**Which of the crystals that contain lithium has the wanted Fermi velocity**

The task is to find, among 11 crystals that contain lithium, one with a Fermi velocity of 10.48 ×10⁵ m/s, within 0.20 ×10⁵ m/s. Candidates are calculated one by one with PBE in Elk 10.4.9. Structure relaxation was done separately, with PBEsol.

Already known for all candidates is the mean atomic mass, listed here:

\begin{tabular}{lr}
\hline
candidate & mean atomic mass (u) \\
\hline
LiIn2Pt (Heusler) & 108 \\
Li2GaPd (F-43m) & 48 \\
Li2AlRh (F-43m) & 36 \\
LiIn2Pd (Heusler) & 86 \\
LiAl2Pd (Heusler) & 42 \\
Li2AuGe (F-43m) & 71 \\
LiSc (CsCl type) & 26 \\
LiCd2Pt (Heusler) & 107 \\
LiAl2Rh (Heusler) & 41 \\
LiAgSe (P4/mmm) & 65 \\
Li2GaIr (F-43m) & 69 \\
\hline
\end{tabular}

The choice is guided by earlier results. For crystals that contain lithium, a higher mean atomic mass mostly means a higher Fermi velocity.

We start with Li2GaIr, which gives 8.22 ×10⁵ m/s. Below target. We move to a higher mean atomic mass and calculate LiIn2Pd, at 86 u. This gives 10.58 ×10⁵ m/s. This crystal is the one we were looking for. The search ends after two runs.